For MgZnO2 (R-3m), we want the strain along [11-20] under uniaxial stress that gives a density of 5.100 g/cm³ within 0.007 g/cm³. Calculations with PET-OMat-S in UPET settle this. The set of possible settings is limited to -1.5, 0, +1.5 and +3 %.

We start at 0 % and obtain 5.087 g/cm³. The current result is too low. We know that stretching a crystal usually lowers its density, so we move to −1.5 %, and the value there is 5.124 g/cm³. There is no setting that works here. The target of 5.100 g/cm³ falls between the results for −1.5 % and 0 %, two neighbouring settings, and both miss it by more than the tolerance. 0 % is nearer, at 5.087 g/cm³. A straight-line estimate gives about −0.5 %.